Among 14 films with (001) faces that contain oxygen, one with an electron affinity of 6.20 eV, within 0.20 eV, is sought. The electron affinity is obtained with r2SCAN in VASP, one candidate per run. Before the present calculations, each structure was relaxed with PBEsol. The band gap of each candidate is known from earlier calculations and is listed below.

```
candidate    crystal structure                   film  band gap (eV)
CrO2(001)             P4_2/mnm                  5.8 Å           1.03
CO2(001)              P4_12_12                  5.6 Å           6.01
Ti2SO3(001)                  –  9 Å, S at the surface           2.32
NiWO4(001)                P2/c                  9.8 Å           1.52
In2O3(001)                C2/c                  5.3 Å           1.99
MgWO4(001)                P2/c                  9.9 Å           3.58
HfO2(001)             I4_1/amd                  7.8 Å           4.28
GeO2(001)               rutile                  4.3 Å           0.99
MgO(001)             rock salt                  4.2 Å           4.01
SrO(001)             rock salt                 15.4 Å           2.98
CaTiO3(001)               Pnma                  8.0 Å           2.71
TiO2(001)               P2_1/c                  7.4 Å           3.31
CaMgO4(001)             P2_1/c                 10.3 Å           3.68
YNbO4(001)                P2/c                 10.5 Å           3.87
```

The candidates are films with (001) faces that contain oxygen. For such films with (001) faces that contain oxygen, earlier results link a larger band gap with a smaller electron affinity in most cases. The choice relies on this link.

The first calculation, for In2O3(001), yields an electron affinity of 5.01 eV. Since the value is below the target, a crystal with a smaller band gap is chosen next. This is CrO2(001) (1.03 eV), which gives 5.71 eV. To bring the value up, GeO2(001) is calculated next, with a smaller band gap of 0.99 eV. It yields 6.23 eV. The value falls inside the tolerance. This is the crystal the search was for.